At which biaxial strain in the (11-20) plane does the mean nearest-neighbour distance of MnTe (NiAs type) come to 2.770 Å, within 0.001 Å? The following runs with PBEsol in GPAW 26.7.0 settle this. Calculations are available only at the following settings: 0, +0.5, +1 and +1.5 %.

Our first setting is 0 %. The result is 2.766 Å. The current value is too low. Since stretching a crystal usually moves its atoms apart, the next setting has to lie on the side that corrects this, which is +0.5 %. It gives 2.770 Å. The result is within the tolerance, which ends the search.